### Searching vanadium-doped crystals that contain nitrogen for a target substitution energy

Among 13 vanadium-doped crystals that contain nitrogen, the workflow searches for one with a substitution energy of 0.838 eV within 0.100 eV. The substitution energy is obtained from PET-OMat-S calculations in UPET, one candidate at a time.

The following table gives the distance to the site's neighbours of the candidates, as obtained in earlier calculations.

```
candidate   crystal structure                     defect  mean distance to neighbours (Å)
Si2GeN4                    Cc  V-doped, cell of 28 atoms                           1.8696
Zr2Ti3N5                 R-3m  V-doped, cell of 40 atoms                           2.1541
ZrTi3N4                  Cmmm  V-doped, cell of 32 atoms                           2.1527
TaMoN2                  P-3m1  V-doped, cell of 32 atoms                           2.1662
Ti2Nb2CN3                Pmmm  V-doped, cell of 32 atoms                           2.1821
HfTi2MoN4                P3m1  V-doped, cell of 32 atoms                           2.1743
Ge3N4                   Fd-3m  V-doped, cell of 28 atoms                           1.8866
ZrTaNb2N4                P3m1  V-doped, cell of 32 atoms                           2.1753
TiMoN2                   C2/m  V-doped, cell of 32 atoms                           2.1120
TaNbN                    P3m1  V-doped, cell of 27 atoms                           2.0702
ZrHfTiN3                 P3m1  V-doped, cell of 24 atoms                           2.2290
Si2Ge3SnN8                 Pm  V-doped, cell of 28 atoms                           1.8677
Ta3Nb5N8                   Pm  V-doped, cell of 32 atoms                           2.1740
```

Earlier results for vanadium-doped crystals that contain nitrogen show that those with a larger distance to the site's neighbours mostly have a higher substitution energy. The next candidate is chosen with this in mind. The first calculation is for V-doped Ti2Nb2CN3. Its substitution energy comes out as 1.638 eV. The last result exceeds the target, so V-doped TiMoN2 is calculated next, with a smaller distance to the site's neighbours of 2.1120 Å. It gives −1.218 eV. From the last two points, a straight line predicts a distance to the site's neighbours of roughly 2.1625 Å. The nearest remaining crystal is V-doped TaMoN2, with 2.1662 Å. It yields −1.039 eV. The last result falls short of the target, so V-doped HfTi2MoN4 is calculated next, with a larger distance to the site's neighbours of 2.1743 Å. It gives 0.781 eV. This crystal is the one that was looked for, so the search ends here.